## Search for the biaxial strain in the (110) plane that sets the maximum atomic spin moment of MnNi3 (Cu3Au type)

This section searches for the biaxial strain in the (110) plane that gives MnNi3 (Cu3Au type) a maximum atomic spin moment of 2.710 μB, with a tolerance of 0.006 μB. All runs use LDA, as implemented in VASP. The available settings are limited to -1.6, -0.8, 0, +0.8 and +1.6 %.

The first run, at +0.8 %, gives 2.741 μB.

This lies above the target, and the direction is not yet known. The second run, at −0.8 %, gives 2.681 μB.

From a linear estimate through the last two points, the target lies at about −0.03 %. The run at the nearest available setting, 0 %, gives 2.710 μB.

The result lies within the tolerance, so the search stops here.

Each run described above appears in the table below, in the order in which it was made.

| strain (%) | max. spin moment of an atom (μB) |
|---|---|
| 0.8 | 2.741 |
| −0.8 | 2.681 |
| 0 | 2.710 |